Setting the share of Te replaced by Se for a given mean nearest-neighbour distance of ZnCd3Te4 (Amm2)

The mean nearest-neighbour distance of ZnCd3Te4 (Amm2) is to be brought to 2.6581 Å, within 0.0090 Å, by choice of the share of Te replaced by Se. Runs at several settings are calculated with r2SCAN in GPAW 26.7.0. No settings other than 0, 25, 50, 75 and 100 % are accessible for the runs.

At 50 %, a value of 2.6244 Å is found in the first run. This lies below the target. To see which way to go, a second run is made at 0 %, which gives 2.7392 Å. Linear estimation from the last two runs points to about 35 %, so 25 % is used as the nearest setting. This yields 2.6533 Å. The target of 2.6581 Å is reached within the tolerance. No further settings were tried.